This section describes a search for the thickness of a hydrogen-capped film with (110) faces at which the calculated band gap of SiC (zinc blende) equals 2.77 eV within 0.04 eV. All runs used HSE06@PBE as implemented in GPAW. The structures employed here were taken from earlier relaxations performed with PBE. Runs are available at 6.2, 9.2, 12.3 and 15.4 Å and at no other settings.

At 15.4 Å, the calculated value is 2.61 eV. An undershoot at the very first run, which used the outermost setting, leaves a single direction open. Moving one step in that direction, to 12.3 Å, gives 2.75 eV. As this falls within the tolerance, the search stops, having taken two runs in total.